**Formation energy as a criterion for choosing among crystals that contain rhenium**

Calculations with PBEsol in Quantum ESPRESSO are made, one candidate after another, to find which of 14 crystals that contain rhenium reaches a formation energy of −1.95 eV/atom within 0.08 eV/atom.

The following table gives the mean atomic mass of every candidate, which is available beforehand:

```
candidate	mean atomic mass (u)
HfVRe (Imma)	138.5
Ba3ReH7 (P6_3/mmc)	55.0
K3Re2Br10O (I4/mmm)	81.5
NaAgRe2O8 (I-4)	52.6
CaReBiSb (I4/mmm)	139.3
Re7Mo3 (P3m1)	159.1
Re3P2S3 (P-62m)	89.6
TiRePb2O6 (Fm-3m)	74.4
Re6WMo (P-6m2)	174.6
Y2Re4SiGeC2 (Amm2)	104.7
MgRe4O8 (R-3m)	69.0
CsReN2F2 (C2/c)	64.2
NaLi4ReO6 (C2)	27.7
Fe3Pd2Re3 (Amm2)	117.4
```

For crystals that contain rhenium, previous results indicate that the formation energy is mostly higher where the mean atomic mass is higher. The choice of the next candidate is based on this trend. The search begins with Y2Re4SiGeC2. Its formation energy is calculated to be −0.40 eV/atom. This is too high, so a crystal with a lower mean atomic mass is taken next: NaLi4ReO6, whose mean atomic mass is 27.7 u. It gives −1.97 eV/atom. The search thus ends with this crystal, whose value matches the target of −1.95 eV/atom within the tolerance.